## Among crystals that contain gallium, one crystal with the wanted maximum zone-centre phonon frequency without LO shift

One at a time, 12 crystals that contain gallium are examined with PET-OMat-S+D3(BJ) in UPET 0.3.1 to find a crystal whose maximum zone-centre phonon frequency without LO shift comes to 310.28 cm⁻¹, within 30.00 cm⁻¹. As a guide, the following table gives the mean atomic mass of each crystal, already known.

\begin{tabular}{lr}
\hline
candidate & mean atomic mass (u) \\
\hline
GaIn3Se4 (P2\_1/m) & 91.26 \\
GaAlSb2 (P3m1) & 85.06 \\
Al2GaIn3P6 (P3m1) & 54.50 \\
YSc2Ga3N6 (Cm) & 39.34 \\
Sr2CaGa3Si3H3 (R3) & 42.65 \\
Ga3In2AsP4 (Imm2) & 63.76 \\
TaGaC2 (P6\_3mc) & 68.67 \\
GaInBiAs (R3m) & 117.11 \\
AlGa2In3N6 (P3m1) & 49.58 \\
Ga2B3PN4 (Imm2) & 25.89 \\
NbGaO4 (I-4m2) & 37.77 \\
GaSe (P-6m2) & 74.35 \\
\hline
\end{tabular}

The choice of candidates is guided by a trend seen in earlier results for crystals that contain gallium, in which a higher mean atomic mass is mostly accompanied by a lower maximum zone-centre phonon frequency without LO shift. The first candidate is Ga2B3PN4, whose maximum zone-centre phonon frequency without LO shift comes out as 971.85 cm⁻¹. Since the value is too high, the next candidate should have a higher mean atomic mass. GaAlSb2, with 85.06 u, gives 318.02 cm⁻¹. This crystal fulfils the requirement, and no further candidates need to be examined.